Target: a minimum optical phonon frequency of 96 cm⁻¹, within 6 cm⁻¹. Candidates: 14 crystals of space group Immm. Method: PBEsol in VASP, one candidate per run.

Known values of bulk modulus from earlier calculations:

```
candidate	bulk modulus (GPa)
NaO	48.66
VAu2	171.52
Ca3Al2Si2	52.42
Hf3GeO8	223.56
Cs3BrCl2	13.91
NbPd2	222.89
HfTi2C3	258.31
Sc4InN5	205.60
SiGe3O8	244.73
CoW2B2	360.30
NiCu2	187.41
K3Na2Cl5	21.02
ZrTa2C3	307.64
Si2GeSnO8	247.73
```

This trend holds for crystals of space group Immm in earlier results: a higher bulk modulus mostly means a higher minimum optical phonon frequency. It guides the next choice.

First, NbPd2: the minimum optical phonon frequency is 137 cm⁻¹.

Too high, so a crystal with a lower bulk modulus is tried: VAu2, at 171.52 GPa, which gives 117 cm⁻¹.

Since the value is too high, we try Ca3Al2Si2. Its bulk modulus of 52.42 GPa is lower. The result is 99 cm⁻¹.

This crystal is the one sought, and the search stops.